**GeSb2Te3Se (single layer): setting the minimum direct gap by biaxial strain in its plane**

Calculations in CP2K with optB88-vdW are used here. They should find the biaxial strain in its plane at which GeSb2Te3Se (single layer) reaches a minimum direct gap of 0.60 eV, within 0.01 eV. We may pick from 0, +1, +2 and +4 %. No other setting can be run.

Run one is at +4 %. It yields 0.48 eV.

Because the first run sat at the end of the range and came out too low, only one side can be searched. +2 % is tried next. It yields 0.60 eV. It meets the tolerance. In total the search took two runs.